## The net spin moment per atom of crystals of space group P4/mmm: locating a crystal with a wanted value

The question is which of 9 crystals of space group P4/mmm has a net spin moment per atom of 0.21 μB, within 0.03 μB. It is answered by calculating the net spin moment per atom of the candidates one by one, with PBEsol in Quantum ESPRESSO.

For each candidate, the density of states near the Fermi level has been calculated before. The values are as follows.

\begin{tabular}{lr}
\hline
candidate & DOS within 0.2 eV of the Fermi level (states/eV per atom) \\
\hline
MnCoPt6 & 1.2 \\
Ca2CoAg & 1.0 \\
Sr2ZrCrO6 & 0.4 \\
MnNi6Pt & 1.5 \\
FeNi5Pt2 & 1.2 \\
La2ScFeO6 & 0.4 \\
Fe2Ni5Pt & 0.8 \\
TiNbPb2O6 & 0.2 \\
Mn5Mo3 & 1.3 \\
\hline
\end{tabular}

Earlier results for crystals of space group P4/mmm show that those with a higher density of states near the Fermi level mostly have a larger net spin moment per atom. This is used to guide the choice of the next candidate.

The calculation is first made for MnNi6Pt, giving 0.87 μB. This result is too high, so a crystal with a lower density of states near the Fermi level is chosen next: Fe2Ni5Pt, whose density of states near the Fermi level is 0.8 states/eV per atom. It gives 1.19 μB. For Fe2Ni5Pt, the result moved away from the target rather than towards it. It can be seen that density of states near the Fermi level is not the only thing that matters. The search is therefore carried on. A lower density of states near the Fermi level should bring the value down, so TiNbPb2O6 is chosen, with 0.2 states/eV per atom. Its result is 0.01 μB. The value is too low. The next candidate is therefore Sr2ZrCrO6, whose density of states near the Fermi level of 0.4 states/eV per atom is higher, and 0.20 μB is found for it. The crystal that was sought has thus been found.